**Searching crystals of space group R-3m that contain lead for a chosen elastic constant C13**

Among 13 crystals of space group R-3m that contain lead, we look for one with an elastic constant C13 of 13.87 GPa, within 2.00 GPa. The elastic constant C13 is calculated with PBEsol using the unnamed plane-wave code, for one candidate after another. We begin with what is already known. Earlier calculations provide the mean nearest-neighbour distance for every candidate, and these values are collected here.

```
candidate   mean nearest-neighbour distance (Å)
Ca3La3CdPb                                3.476
Ca3La3Pb2                                 3.490
K4PbP2                                    3.032
BaPbO2                                    2.297
SnPb6Te7                                  3.205
RePbF6                                    2.047
SnPb6S7                                   2.934
SnPb6Se7                                  3.034
Pb2TeSe                                   3.101
Si5PbN8                                   1.856
GePb4Te5                                  3.148
Cs2Pb2O3                                  2.464
Pb2SeS                                    2.982
```

The choice is guided by earlier results for crystals of space group R-3m that contain lead. In these, a larger mean nearest-neighbour distance mostly comes with a lower elastic constant C13.

For the first candidate, SnPb6S7, the elastic constant C13 is 46.44 GPa.

Too high. Ca3La3Pb2, with a larger mean nearest-neighbour distance of 3.490 Å, comes next. It yields 13.29 GPa.

This crystal therefore meets the target, and the search stops after two runs.